In this exercise, we search 8 crystals that contain lead for one with an effective hole mass of 0.591 mₑ, to within 0.030 mₑ. Each candidate is calculated separately with TPSS in VASP 6.6.1. All calculations start from structures relaxed beforehand with r2SCAN. We start from the minimum direct gap of each candidate, which earlier calculations provide. The values are collected below.

| candidate | minimum direct gap (eV) |
|---|---|
| Cd2SnPb2S5 (R3m) | 0.60 |
| TiSnPb2O6 (Pmm2) | 2.38 |
| Cd2SnPb2Se5 (R3m) | 0.41 |
| HfSnPb2O6 (Pmm2) | 2.83 |
| TiPbBi2O6 (Pmm2) | 1.82 |
| HfPbBi2O6 (Pmm2) | 1.26 |
| ZrAl2PbO6 (R32) | 2.81 |
| CdPbSe2 (R-3m) | 0.69 |

We pick candidates with one trend in mind. In earlier results for crystals that contain lead, a larger minimum direct gap mostly came with a larger effective hole mass.

Our first run is for HfPbBi2O6, which gives 1.139 mₑ.

That is too high, so the next candidate should have a smaller minimum direct gap: Cd2SnPb2Se5, with 0.41 eV. It gives 0.265 mₑ.

Fitting a straight line through the last two results, the target lies near a minimum direct gap of 0.73 eV. So we try CdPbSe2, with a minimum direct gap of 0.69 eV, and obtain 0.373 mₑ.

The search ends here without a hit. The rule that guided it, combined with what we computed, points to a minimum direct gap somewhere from 0.69 eV to 1.26 eV. There is no untried candidate in that interval, so we stop. For the record, the closest result was the one for CdPbSe2, at 0.373 mₑ.